The aim is to find the pressure at which the minimum direct gap of Cd4Te2SeS (Pm) reaches 0.43 eV, within 0.01 eV. Calculations with PBE+D3 in PySCF are used. The underlying structures come from a prior relaxation with PBE. Results can be obtained for 0, 0.5, 1, 1.5 and 2 GPa, but not for intermediate or other settings.

A first run at 0 GPa gives 0.34 eV.

With the value of the first run too low at the extreme setting, the search can proceed in one direction only. It continues with 0.5 GPa, giving 0.36 eV.

A straight line through the two latest results meets the target near 2.25 GPa, so 2 GPa is run next. It gives 0.43 eV.

The result meets the target of 0.43 eV within tolerance, so the search stops here, after three runs.